Choice of pressure for a target density in CaIrS2O (Cmcm)

The task in this entry is to find the pressure at which the density of CaIrS2O (Cmcm) comes to 7.003 g/cm³, with a tolerance of 0.030 g/cm³. I use MACE-MPA-0+D3(BJ) in MACE. The available settings are limited to 0, 2.5, 5, 7.5 and 10 GPa. No other settings can be run.

At 0 GPa the result is 6.483 g/cm³. I next try 5 GPa, because the current value is too low and pressure raises the density. The run gives 6.878 g/cm³.

A straight line through the last two runs reaches the target at about 6.6 GPa. The nearest setting available is 7.5 GPa, which gives 7.011 g/cm³. This result lies close enough to 7.003 g/cm³, and the search ends after three runs.